The search concerns which of 12 crystals of space group Pm has a transverse speed of sound of 1.8 km/s to within 0.1 km/s. Candidates are evaluated one by one using PET-OMat-S in UPET. For each candidate, the volume per atom obtained in earlier calculations is summarised in the table below.

| candidate | volume per atom (Å³) |
|---|---|
| Co4SiGe3 | 12.90 |
| CoPdSiGe | 14.04 |
| Mg3Zn5Cd2Te10 | 32.36 |
| Ta2WCN2 | 11.47 |
| Al3GaInSb5 | 31.39 |
| Ti2V2NiSi3 | 13.91 |
| Pd3PtIr2Ge3 | 15.48 |
| Al4SbAs2P | 24.34 |
| IrRu3Si4 | 13.73 |
| Mg2CdCoO4 | 13.36 |
| ScAl2GaN4 | 11.84 |
| Co2AuPdGe4 | 15.46 |

Among crystals of space group Pm, a lower transverse speed of sound has mostly been found together with a larger volume per atom in earlier work. The selection is guided accordingly.

For Mg2CdCoO4, chosen as the starting candidate, the transverse speed of sound is found to be 2.8 km/s. The value exceeds the target, so a candidate with a larger volume per atom is chosen. For Al4SbAs2P (24.34 Å³), 3.2 km/s is obtained. The value obtained for Al4SbAs2P does not follow the expected trend, suggesting that factors other than volume per atom play a role. Further candidates are calculated. A larger volume per atom is sought next because the value is too high, and Mg3Zn5Cd2Te10, with a volume per atom of 32.36 Å³, gives 1.8 km/s. The target of 1.8 km/s is thus met by this crystal, and no further candidates were examined.